**How I found the strain along [110] under uniaxial stress for a chosen mean nearest-neighbour distance in FeCo (CsCl type)**

Here the goal is a mean nearest-neighbour distance of 2.4229 Å for FeCo (CsCl type), to within 0.0010 Å, by adjusting the strain along [110] under uniaxial stress. I did the calculations with PBEsol in GPAW. I can only run the calculations at -3, -2, -1 and 0 %, so the answer has to come from one of those settings.

First I tried 0 %. That gives 2.4324 Å. So far the value is too high. We know that stretching a crystal usually moves its atoms apart, so the next setting I tried was -1 %. It gave 2.4225 Å.

That is within the tolerance, so I stopped there. Between the runs, an interpolation puts exactly 2.4229 Å at about -0.96 %.